Which pressure gives K4NaCl5 (I4/m) a lattice parameter a of 9.0560 Å, within 0.0400 Å? Each run is a MACE-MPA-0 calculation in MACE. The available settings are 0, 2, 4 and 8 GPa, and no runs can be made at other values.

Starting at 0 GPa, the result is 9.9006 Å. So far the result is too high. Because pressure usually shortens the lattice parameters, the search moves to 2 GPa. The result there is 9.5824 Å. From a linear estimate, the target lies at about 5.3 GPa. Running the nearest setting, 4 GPa: 9.3580 Å. The last two points put the target near 6.7 GPa on a straight line. Run at 8 GPa, the nearest available, gives 9.0590 Å. That lies close enough to the target of 9.0560 Å, and the search stops here after four runs.